Among 12 crystals that contain titanium, a crystal with a density of 3.73 g/cm³, within 0.30 g/cm³, is sought. Each density comes from a PW91 calculation in VASP 6.6.1, done one candidate after another.

The mean atomic mass of each candidate is already known and is listed below.

| candidate | structure | mean atomic mass (u) |
|---|---|---|
| Hf3Ti2N5 | I4/mmm | 70 |
| Ti2CS | P6_3/mmc | 35 |
| TiNi | CsCl type | 53 |
| TiAg | P-3m1 | 78 |
| Ti2CuRu | P4/mmm | 65 |
| TiFe | CsCl type | 52 |
| HfTiO4 | P2_12_12 | 48 |
| TiSnPb2O6 | Pmm2 | 68 |
| TiW | Cmmm | 116 |
| NaTiO3 | P4mm | 24 |
| TiMoC | I-4m2 | 52 |
| ZrHfTi2N4 | Cmmm | 53 |

For crystals that contain titanium, earlier results indicate that the density is mostly higher where the mean atomic mass is higher, which informs the choice of candidate.

Starting with TiFe, the density comes out as 6.71 g/cm³.

Too high. Next comes NaTiO3, whose mean atomic mass is lower at 24 u, and it gives 2.89 g/cm³.

Using a straight line through the last two results, the target mean atomic mass is about 30 u. Among the remaining candidates Ti2CS is closest, at 35 u, and yields 4.63 g/cm³.

Across three runs, the search did not find the wanted crystal. Going by the results and the guiding rule, its mean atomic mass ought to be between 24 u and 35 u. None of the untried candidates is in that range. The closest result came from NaTiO3, at 2.89 g/cm³.